Which of 15 films with (010) faces has an ionisation energy of 4.6 eV, within 0.1 eV? Candidates are calculated one by one with HSE06@PBE in GPAW. Before this step, each structure was relaxed with PBE. For each candidate, band gap is already known from earlier calculations:

| candidate | crystal structure | film | band gap (eV) |
|---|---|---|---|
| Al2Ga2AsP3(010) | Cm | 9.8 Å | 2.2 |
| ZnBe3TeSe2S(010) | Cm | 7.6 Å | 2.7 |
| AlGaSe3(010) | Cc | 13.7 Å | 2.3 |
| GaInS3(010) | Cm | 7.7 Å | 2.9 |
| Mg2ZnO3(010) | C2/m | 4.5 Å | 2.5 |
| NaNO2(010) | Imm2 | 8.2 Å | 3.7 |
| AlGa5As6(010) | Cm | 12.2 Å | 1.6 |
| SiGe5(010) | Imm2 | 18.2 Å, H-capped | 1.0 |
| Al4GaAsP4(010) | Cm | 7.9 Å | 2.1 |
| YInB2N4(010) | Cm | 4.3 Å | 1.7 |
| Pb3TeSeS(010) | Imm2 | 6.3 Å | 1.7 |
| TlAgSe(010) | Pnma | 7.0 Å | 1.7 |
| GaAlSb2(010) | Pmc2_1 | 22.7 Å | 1.1 |
| Al2GaAs2P(010) | Cm | 10.0 Å | 1.6 |
| Ca4AsPI2(010) | C2/m | 8.7 Å | 2.1 |

Among films with (010) faces, earlier results link a larger band gap to a higher ionisation energy in most cases. The search uses this to pick the next candidate.

The first crystal calculated is Mg2ZnO3(010), with an ionisation energy of 6.3 eV. Result too high. Next candidate GaAlSb2(010), band gap 1.1 eV, smaller than before. Result 4.9 eV. The result is above target, so SiGe5(010), with a smaller band gap of 1.0 eV, is next. It gives 4.7 eV. This crystal meets the target within tolerance. The search stops here.